Our goal is a lattice parameter c of 4.0058 Å for Li2BiSbO6 (P4/m), within 0.0050 Å, and the setting we can change is the pressure. We find it by running PBE calculations in VASP. The settings available to us are limited to 0, 3, 6, 9 and 12 GPa, so the search has to stay within these values.

Our first calculation is at 3 GPa, and the result is 4.0308 Å.

Let us use what we know from physics. The current value is too high, and pressure usually shortens the lattice parameters. That points us toward 6 GPa, and the calculation gives 4.0068 Å.

This is within the tolerance, so we stop. In total the search needed two runs.